We search 10 films that contain antimony for a surface energy of 0.53 J/m². The tolerance is 0.04 J/m². Candidates are calculated one after the other with LDA in SIESTA. The mean nearest-neighbour distance of the candidates, from earlier calculations, is listed below.

| candidate | crystal structure | film | mean nearest-neighbour distance (Å) |
|---|---|---|---|
| Li2RuSb2(010) | Cmcm | 14.0 Å | 2.710 |
| GeSnSb2(110) | I-42d | 5.7 Å | 2.738 |
| PdBiSb(010) | P-1 | 10.9 Å | 2.744 |
| K5Ba2Sb3(100) | I4/mmm | 11.6 Å | 3.408 |
| GaSb(110) | zinc blende | 12.8 Å | 2.627 |
| TiGaSb(100) | Fdd2 | 6.6 Å | 2.650 |
| GaInSb2(11-20) | P3m1 | 6.7 Å | 2.676 |
| MnPtSb(110) | half-Heusler | 11.0 Å | 2.589 |
| InSb(110) | zinc blende | 11.4 Å | 2.798 |
| NiSb(10-10) | NiAs type | 6.9 Å | 2.494 |

For films that contain antimony, mean nearest-neighbour distance and surface energy mostly move in opposite directions in earlier results. A larger mean nearest-neighbour distance therefore suggests a lower surface energy.

1. A first calculation, for PdBiSb(010), gives 0.65 J/m².
2. Since the value is too high, we try InSb(110). Its mean nearest-neighbour distance of 2.798 Å is larger. The result is 0.55 J/m².

The result is close enough to 0.53 J/m², so this is the crystal looked for.